Among 11 crystals that contain aluminium, we look for one with a minimum direct gap of 5.5 eV ± 0.1 eV. Candidates are calculated one by one with PBE+D3(BJ) in CP2K 2026.2. Earlier calculations give the volume per atom of each candidate:

```
candidate          volume per atom (Å³)
Al2SbP (R3m)                     24.385
Al4C3 (R-3m)                     11.264
Al2GaAs3 (I-4m2)                 22.901
AlSb (wurtzite)                  29.160
AlHO2 (Cmc2_1)                    7.953
AlAgO2 (R-3m)                    11.115
GaAlN2 (R3m)                     11.041
Al2GaInN4 (I-42m)                11.915
GaAlP2 (R3m)                     20.305
GaAlSb2 (R3m)                    29.147
Al2SeS2 (P-3m1)                  21.788
```

The choice follows a trend from earlier results for crystals that contain aluminium: where the volume per atom is larger, the minimum direct gap is mostly smaller.

We begin with GaAlN2. Its minimum direct gap comes out as 2.7 eV.

This is too low, so the next candidate has a smaller volume per atom: AlHO2, at 7.953 Å³. It gives 5.5 eV.

This crystal is the match, and the search concludes.